The target for Bi2Te2S (single layer) is a minimum direct gap of 0.957 eV, within 0.010 eV. The setting to find is the strain along a shortest lattice vector under uniaxial stress, and PW91 calculations in FLEUR MaX-R8.1 are used for it. The geometries used here had been relaxed with PBE first. The available settings are 0, +1.2, +2.4 and +3.6 %, and no others.

At 0 %, the result is 1.206 eV. Too high on the first run, at the edge of the range. Only one direction is left to search. With +1.2 %, the result is 1.131 eV. A linear estimate from the last two points puts the target near +4.0 %. We run the closest available setting, +3.6 %, and get 0.952 eV. That matches 0.957 eV within the tolerance, so no more runs are needed.

For reference, the full set of runs in the order they were done:

| strain (%) | minimum direct gap (eV) |
|---|---|
| 0 | 1.206 |
| 1.2 | 1.131 |
| 3.6 | 0.952 |